Calculations with PBEsol, performed in VASP 6.6.1, are used to find the strain along [0001] under uniaxial stress that brings the volume per atom of FeNi (R-3m) to 10.74 Å³ within 0.01 Å³. Runs can be carried out at -1, -0.5, 0, +0.5 and +1 % and at no other settings.

The initial run is performed at +1 % and gives 10.83 Å³.

Because stretching a crystal usually gives it more volume, and the current value is too high, the search was moved to +0.5 %. There, 10.80 Å³ was obtained.

Assuming a linear dependence between the last two points, the target would be reached at about -0.50 %. At -0.5 %, the nearest setting available, 10.74 Å³ is obtained.

Since the deviation from 10.74 Å³ is within the tolerance, this setting was accepted and the search was terminated after three runs.

The calculations discussed in this section are collected below, listed in the order in which they were made.

\begin{tabular}{lr}
\hline
strain (\%) & volume per atom (Å³) \\
\hline
1 & 10.83 \\
0.5 & 10.80 \\
-0.5 & 10.74 \\
\hline
\end{tabular}